Question: which biaxial strain in the (001) plane brings the minimum direct gap of Ga3In5Se5S3 (Pm) to 0.99 eV, within 0.03 eV? Method: HSE06@PBE in GPAW. r2SCAN+D3(BJ) was used for the preceding structure relaxation. Calculations can be run at 0, +1, +2 and +3 % and at no other settings.

The first calculation is done at 0 %. It gives 1.38 eV. The first run sat at the edge of the available settings. It came out too high. Settings on only one side are left to try. The run with +1 % gives 1.17 eV. By a straight line through the last two results, the target lies at about +1.9 %. +2 % is the nearest setting that can be used. It gives 0.98 eV. The result meets the target within the tolerance. No further runs are needed.